The question here is at which shear strain between [1-100] and [11-20] the density of states near the Fermi level of Hf (hcp) reaches 0.713 states/eV per atom, within 0.005 states/eV per atom, and calculations with r2SCAN in the unnamed code are used to answer it. The calculations, however, can be carried out only at the settings 0, +2.25, +4.5 and +6.75 %, and the answer must therefore be sought among these values.

The first run, at 0 %, gives 0.670 states/eV per atom. Since the first run used a boundary setting and fell short of the target, there was no choice about the direction in which to proceed. The following run, with +4.5 %, gave 0.713 states/eV per atom. The result falls within the tolerance of the target, and the search is complete after two runs.